Using PBEsol in VASP 6.6.1, we search for the biaxial strain in the (100) plane at which the volume per atom of AlB2N3 (I-4m2) equals 7.156 Å³ within 0.010 Å³. You can only run the calculation at the following settings: -1, -0.5, 0, +0.5 and +1 %.

At 0 %, the first calculation gives 7.276 Å³. At this point the result is too high, and stretching a crystal usually gives it more volume. The search therefore continues with −0.5 %, which yields 7.215 Å³.

From a straight line through the last two points, the target should lie near −0.98 %. The closest setting we can use is −1 %, and there the result is 7.155 Å³. We are within the tolerance now, so the search stops here after three runs.

The table gives the complete set of runs described above, from first to last.

| strain (%) | volume per atom (Å³) |
|---|---|
| 0 | 7.276 |
| −0.5 | 7.215 |
| −1 | 7.155 |